**Finding the biaxial strain in the (100) plane that gives ZrNiSi2 (Pmn2_1) a target in-plane stress**

For ZrNiSi2 (Pmn2_1), we seek the biaxial strain in the (100) plane at which the in-plane stress equals 2.1 GPa within 0.3 GPa, using PBE calculations in CP2K 2026.2. For reference, the available settings are -1.5, -0.75, +0.75 and +1.5 %, and no others.

The search starts at +1.5 %, with a result of 3.1 GPa. The value so far is too high. Since more stretching needs more tensile stress, the next run moves to -0.75 %, which gives -1.7 GPa. A straight line through the last two runs reaches the target at about +1.03 %. The nearest available setting is +0.75 %, which gives 1.6 GPa. No setting meets the target of 2.1 GPa. The neighbouring settings +0.75 % and +1.5 % give results on either side of it, and both fall outside the tolerance. Of these, +0.75 % comes closest at 1.6 GPa. Interpolating linearly, the target would be reached at about +1.00 %.